**On the biaxial strain in the (001) plane at which Cu (fcc) attains a set mean nearest-neighbour distance**

The biaxial strain in the (001) plane is to be found at which Cu (fcc) has a mean nearest-neighbour distance of 2.555 Å, within 0.001 Å. Calculations are done with MEAM in LAMMPS 22 Jul 2025. Runs are restricted to the settings 0, +0.75, +1.5 and +2.25 %.

A first run at +2.25 % gives 2.544 Å.

An extreme setting was used first and produced a result below the target. Only one side of the range is left to search. +0.75 % gave 2.551 Å.

A straight line through the last two runs reaches the target at about −0.11 %. The nearest available setting, 0 %, gives 2.555 Å.

This is close enough to the target. The search was completed in three runs.

The table below lists the runs described above, in the sequence in which they were performed.

| strain (%) | mean nearest-neighbour distance (Å) |
|---|---|
| 2.25 | 2.544 |
| 0.75 | 2.551 |
| 0 | 2.555 |